At what biaxial strain in the (001) plane does the electronic permittivity of SrTiO3 (cubic perovskite) reach 6.326, to within 0.005? We answer this with PBE calculations in VASP. Since calculations could be done at -1, 0, +1 and +2 % only, the question must be answered among these values.

A first calculation at 0 % yields 6.355.

Too high so far. Since one run alone does not show which way to go, a second one follows at -1 %, yielding 6.325.

Since this is within the tolerance of the target value, the search is complete after two runs.